This memo tracks a search on ZnHgSe2 (P3m1). The strain along [1-100] under uniaxial stress is varied until the uniaxial stress is 1.8 GPa within 0.2 GPa. All runs use Stillinger-Weber in LAMMPS 22 Jul 2025. We can run at -2.4, -1.2, +1.2 and +2.4 % and at no other setting.

The first run is at -2.4 %. It gives -1.7 GPa.

Current result: too low. From physics, more stretching needs more tensile stress. So the search moves to -1.2 %. Result: -0.9 GPa.

The last two points, joined by a straight line, hit the target near +2.9 %. Next run: +2.4 %. Result: 1.7 GPa.

That meets the target of 1.8 GPa within the tolerance. No further runs are needed.

All runs are listed below in the order they were made.

```
strain (%)	uniaxial stress (GPa)
-2.4	-1.7
-1.2	-0.9
2.4	1.7
```